At which biaxial strain in the (001) plane does the in-plane stress of W3O8 (Cmmm) reach -8.109 GPa, within 1.000 GPa? Calculations with PBE in GPAW are used to answer this question. Calculations are available only at the following settings: -1.5, -0.75, +0.75 and +1.5 %.

An initial run is made at -1.5 %, and it gives -11.412 GPa. It is well established that more stretching needs more tensile stress. As the current result was too low, the setting -0.75 % was the sensible next choice, and it returned -5.469 GPa. The search ended without a match. The target of -8.109 GPa falls between the results for the adjacent settings -1.5 % and -0.75 %, but both miss it by more than the tolerance allows. The nearest result came from -0.75 %, with -5.469 GPa. Interpolating linearly between the two suggests the target would be reached at about -1.08 %.